Target: a density of 5.86 g/cm³, within 0.30 g/cm³, among 9 crystals of three elements. Candidates are computed one by one using SevenNet-l3i5 in SevenNet 0.13.0. Listed below is the mean atomic mass of each candidate, already known:

| candidate | mean atomic mass (u) |
|---|---|
| Ta2WMo3 (Amm2) | 139 |
| Ta2NbRu3 (P4/mmm) | 126 |
| K5AgSe3 (P-62m) | 60 |
| TiBiO3 (R3m) | 61 |
| CdSnAs2 (P-4m2) | 95 |
| TaReB4 (P-6m2) | 68 |
| Cd2Ru2O7 (Fd-3m) | 49 |
| Zn2CuO3 (I4/mmm) | 40 |
| SnTeO5 (Amm2) | 47 |

Among crystals of three elements, a higher mean atomic mass has mostly gone with a higher density in earlier results. The choice follows this.

Starting with K5AgSe3, the density comes out as 2.69 g/cm³.

Below the target, hence CdSnAs2 next, whose mean atomic mass of 95 u is higher. Result: 5.35 g/cm³.

Since the value is too low, we pick Ta2NbRu3 with its higher mean atomic mass (126 u) and obtain 12.99 g/cm³.

After three runs, the search stops without a find. Going by the results and the search rule, the mean atomic mass should be between 95 u and 126 u, and none of the remaining candidates has a value in that range. The closest was CdSnAs2, with 5.35 g/cm³.